# Search over biaxial strain in the (001) plane for a target birefringence of TiO2 (I4_1/amd)

This section finds the biaxial strain in the (001) plane giving TiO2 (I4_1/amd) a birefringence of -0.104, within 0.002, using r2SCAN+D3(BJ) calculations in the unnamed code. Calculations are available only at -2, -1, 0, +1 and +2 %.

The search starts at +2 %, which gives -0.067. After the first run, at a boundary setting, the value exceeded the target. The search continues on the one remaining side with 0 %, which yields -0.092. A straight line through the last two runs reaches the target at about -1.0 %. The nearest available setting is -1 %, which gives -0.103. This is within the tolerance, and the search ends.